# Sheets that contain germanium: search by electron affinity

This search goes through 10 sheets that contain germanium until one reaches an electron affinity of 4.339 eV within 0.050 eV. Calculations use HSE06 in VASP 6.6.1, one candidate at a time. The crystal structures were relaxed beforehand with rev-vdW-DF2.

Earlier calculations give the following values of band gap for the candidates.

| candidate | form | band gap (eV) |
|---|---|---|
| GeSnS3 | single layer | 2.60 |
| Ge3SnSe4 | 2 layers | 1.32 |
| TiGeO3 | 2 layers | 2.37 |
| GeSe | 5 layers | 1.26 |
| Ge2TeSe | single layer | 0.91 |
| Ge2BiSbSe5 | parallel, Se over Se | 0.91 |
| Sc2Ge2S5 | 2 layers | 1.42 |
| La2GeI2 | 3 layers | 0.72 |
| GeC | 2 layers | 1.82 |
| GeS | 3 layers | 2.01 |

The choice of candidate follows a trend seen in earlier results for sheets that contain germanium: a larger band gap mostly comes with a smaller electron affinity.

First, GeSe is calculated, giving an electron affinity of 3.579 eV. Too low. The next candidate, La2GeI2, has a smaller band gap of 0.72 eV and gives 4.359 eV. This is the crystal the search was looking for.